## Setting the mean nearest-neighbour distance of Ga3In2As5 (C2): a search over thickness of a film with (100) faces

Ga3In2As5 (C2): the thickness of a film with (100) faces is sought at which the mean nearest-neighbour distance equals 2.58 Å within 0.01 Å. Runs use PBEsol in GPAW. The available settings are limited to 4.6, 9.2, 13.9 and 18.5 Å.

Starting at 18.5 Å, the calculation gives 2.51 Å. The first run used the setting at one end of the range, and its value came out too low. That leaves only the settings on one side, so 9.2 Å is tried next. It gives 2.54 Å. The step was in the right direction but too small. At 4.6 Å, further along, the result is 2.58 Å. The target was 2.58 Å. This result is within tolerance, and the search stops here.